Selection of a crystal by Fermi velocity from crystals of two elements

The target was a Fermi velocity of 9.593 ×10⁵ m/s, within 0.300 ×10⁵ m/s, among 16 crystals of two elements. Each candidate was calculated separately with PBEsol in GPAW 26.7.0. Earlier calculations had already given the mean nearest-neighbour distance of every candidate. These values were as follows.

```
candidate,mean nearest-neighbour distance (Å)
NbPd2 (Immm),2.7761
NbAs (WC type),2.6084
CuW2 (fluorite),2.4939
NbCu (R-3m),2.7219
GaAg3 (P-3m1),2.7972
Cd2Pb (antifluorite),3.0076
TaMo (R-3m),2.7288
NbP (zinc blende),2.3916
MnPt (CsCl type),2.6693
NbAg3 (Cu3Au type),2.9011
MnCu3 (Cmmm),2.5562
MgIn (R-3m),3.0472
TiGe (P6_3/mmc),2.5012
Al2Ir (antifluorite),2.5342
AgPt (WC type),2.7611
CuBi (NiAs type),2.6813
```

Since earlier results for crystals of two elements had mostly paired a larger mean nearest-neighbour distance with a higher Fermi velocity, this relation was used to pick the next candidate. Calculation began with NbCu, whose Fermi velocity came out at 5.343 ×10⁵ m/s. The result fell short of the target, and Cd2Pb, whose mean nearest-neighbour distance was 3.0076 Å, was chosen for its larger mean nearest-neighbour distance. It gave 9.778 ×10⁵ m/s. This was the crystal that had been looked for, and the search ended.